The aim is to find, among 12 crystals that contain gallium, one with a band gap of 2.095 eV, to within 0.080 eV. Candidates are calculated one after another with PBEsol, using the unnamed code. For each candidate, the mean nearest-neighbour distance is already available from earlier work. The table lists them.

| candidate | structure | mean nearest-neighbour distance (Å) |
|---|---|---|
| AlGaAg2As2I2 | C2 | 2.4940 |
| CeGa3Pt | I-4m2 | 2.6149 |
| Al5GaSb6 | P3m1 | 2.6608 |
| AlGaInP3 | C222_1 | 2.3970 |
| MgGa2Te2Se2 | C2 | 2.5110 |
| Al3Ga2InAs2P4 | P1 | 2.3898 |
| Gd2AlGaO6 | Cm | 1.9821 |
| NbGaO4 | C2/m | 1.8837 |
| ZnGaAuSe3 | Cm | 2.4377 |
| AlGa5As3P3 | Cm | 2.3820 |
| GaInP2 | Cm | 2.3336 |
| AlGa5N6 | P3m1 | 1.9312 |

The choice is guided by a trend seen earlier for crystals that contain gallium. Those with a larger mean nearest-neighbour distance mostly show a smaller band gap.

First calculated: Gd2AlGaO6, giving 1.208 eV. Too low, so a smaller mean nearest-neighbour distance is wanted next. NbGaO4, with 1.8837 Å, gives 3.597 eV. A straight line through the last two results puts the target at a mean nearest-neighbour distance of about 1.9456 Å. Of the crystals left, AlGa5N6 comes nearest, at 1.9312 Å, and gives 2.115 eV. This crystal is the one that was looked for, so the search stops here.